# Finding the pressure at which Ti3SbO2 (P-3m1) reaches a target lattice parameter a

At which pressure does the lattice parameter a of Ti3SbO2 (P-3m1) come to 3.0119 Å, within 0.0030 Å? This was determined from LDA+U calculations in the unnamed plane-wave code. Within this study, runs can be made at 0, 3, 6, 9 and 12 GPa and at no other setting.

Our initial setting of 0 GPa gives 3.0579 Å.

At this stage the result was too high. It is known that pressure usually shortens the lattice parameters, so 6 GPa was chosen next, giving 3.0255 Å.

The linear estimate from the last two runs is about 8.5 GPa. Choosing the nearest setting, 9 GPa, gives 3.0109 Å.

No further settings were tried, as this value falls within the tolerance. The search thus required three runs.